# Finding a crystal with a given refractive index among crystals that contain magnesium

Among 9 crystals that contain magnesium, we looked for a refractive index of 1.92, within 0.02. The refractive index was computed with PBEsol in the unnamed plane-wave code for one candidate at a time. Earlier calculations provide the band gap for all candidates. The table lists them.

```
candidate     structure  band gap (eV)
MgAl2O4             R3m          4.500
MgGa2O4             R3m          2.526
MgTe        zinc blende          2.348
MgO           rock salt          4.620
MgZnS2              R3m          2.353
Mg2AlGa3O8           Cm          2.805
MgAlGaO4             Cm          3.133
MgC2             rutile          2.345
Mg2Al3GaO8           Cm          3.915
```

For crystals that contain magnesium, earlier results show that the refractive index is mostly lower where the band gap is larger. The search made use of this. We began with MgAlGaO4, which gives 1.88. To raise the result, we chose Mg2AlGa3O8, whose band gap is smaller (2.805 eV). This gives 1.93. Its value matches 1.92 within the tolerance, so this crystal is the one we looked for.